This section identifies which of 8 crystals of space group R-3m that contain oxygen has an elastic constant C11 of 205 GPa, within 10 GPa. We calculated candidates one by one with PBEsol in VASP. Earlier calculations provide the formation energy for all candidates. The table lists them.

```
candidate   formation energy (eV/atom)
AlInCu2O4                      -1.5725
Cs2Ge2O3                       -1.4674
Cs2O                           -1.0889
Cs2Pb2O3                       -1.2744
Zr2CO                          -1.9203
Zn2Al3GaO8                     -2.5194
Cs2Sn2O3                       -1.4864
AlGa3Ag4O8                     -1.5068
```

Among crystals of space group R-3m that contain oxygen, a higher formation energy mostly goes with a lower elastic constant C11, according to earlier results. This trend guided the search.

Cs2O was calculated first. It gives 23 GPa. The result falls short of the target. AlInCu2O4, with its lower formation energy of -1.5725 eV/atom, gives 199 GPa. This crystal meets the target of 205 GPa, and the search ends.